Our target is a volume per atom of 10.969 Å³ for Ta5VC6 (P-3m1), within 0.010 Å³. We vary the strain along [11-20] under uniaxial stress and calculate each setting with PBE in GPAW. We treat the settings as a discrete list: -1.5, 0, +1.5 and +3 %. A run at any value outside this list is not possible.

We start with 0 % and obtain 10.888 Å³.
So far the result is too low. We know that stretching a crystal usually gives it more volume. This points us to +3 %, and the run there gives 11.055 Å³.
A linear estimate from the last two runs points to about +1.5 %. We run at +1.5 %, the closest setting we have, and get 10.969 Å³.
We are now within the tolerance, so no further run is needed. The search takes three runs in total.